Screening crystals that contain gallium by band gap

Our search covers 9 crystals that contain gallium. The target is a band gap of 2.19 eV with a tolerance of 0.09 eV. Each step is one calculation with r2SCAN in VASP.

Before we begin, it helps to see what is known. Earlier calculations give the following formation energies for the candidates.

| candidate | formation energy (eV/atom) |
|---|---|
| GaInAg2O4 (P-3m1) | -1.31 |
| Ga4SbN3 (P3m1) | -0.37 |
| AlGaCu2O4 (C2/m) | -1.93 |
| BaHfGa2O6 (P4/mmm) | -2.47 |
| Y4AlGaN6 (Cm) | -1.50 |
| GaTlSe2 (I4/mcm) | -0.68 |
| Ga3As2N (Cmc2_1) | -0.40 |
| Ga2BSbAs2 (P3m1) | -0.15 |
| Al2Ga3SbAs3N3 (P31m) | -0.07 |

Earlier results for crystals that contain gallium show that those with a higher formation energy mostly have a smaller band gap. We use this to guide the choice.

1. Our first calculation is for GaTlSe2. The band gap is 0.85 eV.
2. Too low. To bring the value up, we move to a lower formation energy. The next candidate is AlGaCu2O4 with -1.93 eV/atom, and it gives 1.76 eV.
3. That is too low, so next we pick a crystal with a lower formation energy: BaHfGa2O6, at -2.47 eV/atom. It gives 2.27 eV.

The result lies within the tolerance, so we have found the crystal we wanted after three runs.